### Pressure required for a target maximum atomic spin moment in MnNi2Ge (Heusler)

For MnNi2Ge (Heusler), runs with PBEsol in GPAW were used to locate the pressure that gives a maximum atomic spin moment of 3.13 μB ± 0.01 μB. The search is restricted to the computed settings, namely 0, 2.5, 5, 7.5 and 10 GPa.

A first calculation at 0 GPa gives 3.20 μB. A value that is too high at the outermost setting leaves only one direction open. This was the outcome of the first run, and the search continued with 2.5 GPa, which gave 3.18 μB. The change was in the correct direction but too small, so the search continues to 7.5 GPa, which gives 3.12 μB. This value lies within the tolerance of the target, and the search stops after three runs.